Goal: find the biaxial strain in the (0001) plane at which the band gap of ScInN2 (P3m1) reaches 1.444 eV, within 0.001 eV. Calculations with PBEsol in VASP. The available settings are -1, 0, +1 and +2 %, and no others can be run.

Starting at 0 %: 1.440 eV. Too low, and the direction is not yet known. Second run at -1 %: 1.446 eV. Between -1 % and 0 % there is no further setting, and neither hits 1.444 eV within tolerance. Best result: -1 %, at 1.446 eV. Interpolating linearly between the two gives about -0.7 % for the target.